**Finding a crystal with a given effective electron mass among crystals that contain gallium**

Which of 12 crystals that contain gallium has an effective electron mass of 0.28 mₑ, within 0.01 mₑ? To answer this, the effective electron mass was calculated for one candidate at a time with LDA in Quantum ESPRESSO. For every crystal, the structure entering these calculations had first been relaxed with PBE.

Each candidate's band gap has been obtained in earlier calculations. The values are summarised in the following table.

| candidate | band gap (eV) |
|---|---|
| Al2GaInO6 (R3) | 2.87 |
| GaAlN2 (Pmn2_1) | 2.78 |
| AlGaIn2O6 (R3) | 1.77 |
| AlGa2InO6 (R3) | 2.34 |
| ScAlGa2O6 (Cm) | 2.63 |
| LiGaF4 (R-3m) | 4.12 |
| GaN (wurtzite) | 1.72 |
| AlGa2As2P (I-4m2) | 0.87 |
| ScGaInN3 (P3m1) | 1.36 |
| Ga5As2P3 (R3m) | 0.59 |
| AlGaInN3 (P3m1) | 1.04 |
| ScGa3O6 (P-3m1) | 2.09 |

For crystals that contain gallium, earlier results indicate that the effective electron mass is mostly larger where the band gap is larger. This relation was used to choose candidates. To begin, GaAlN2 is taken, giving an effective electron mass of 0.25 mₑ. Since the value is below the target, the next choice is Al2GaInO6, whose band gap is larger at 2.87 eV. The result is 0.28 mₑ. This matches 0.28 mₑ within the tolerance, and the search ends with this crystal.